Finding the biaxial strain in the (001) plane that gives In3AsP2 (Pmm2) the wanted mean nearest-neighbour distance

We looked for the biaxial strain in the (001) plane at which the mean nearest-neighbour distance of In3AsP2 (Pmm2) comes to 2.5841 Å, give or take 0.0010 Å. All runs were done with PET-OMat-S+D3(BJ) in UPET. The available runs cover -2, -1, 0, +1 and +2 %, and nothing in between or beyond.

At -1 %, the first result is 2.5616 Å. The value so far is too low. Since stretching a crystal usually moves its atoms apart, the next setting to try is +1 %, which gives 2.5761 Å. From the last two runs, a linear estimate gives roughly +2.1 %. The next run is at +2 %, the nearest available, and gives 2.5836 Å. That result is within the tolerance, which ends the search.